We want the biaxial strain in the (11-20) plane at which TiNb2MoN4 (P3m1) has a strain normal to the plane of -0.3 %, give or take 0.1 %. To find it we run PBE calculations with VASP 6.6.1. We're limited here, because the only settings available for a run are -1, -0.5, +0.5 and +1 %.

First we try -0.5 %. That gives 0.3 %. What we have so far is too high. Physics helps here: a crystal that is stretched in a plane usually gets thinner across it. Following that, the next setting is +1 %, and it gives -0.6 %. Following a straight line through the last two results lands us near +0.50 %. Running at the closest setting, +0.5 %, we get -0.3 %. That result is within the tolerance, and the search ends.